I wanted to find the shear strain between [100] and [001] at which the mean nearest-neighbour distance of TaAlRu2 (P4/mmm) reaches 2.638 Å, within 0.001 Å, using PBEsol calculations in VASP. The available settings are limited to 0, +0.75, +1.5 and +2.25 %, and I have no runs at any other value.

I started at 0 % and obtained 2.645 Å. Because the first result was too high at the extreme setting, only one side of the range is left to search. I took +0.75 % next and obtained 2.638 Å. The result lies within the tolerance of the target, so no further runs are needed.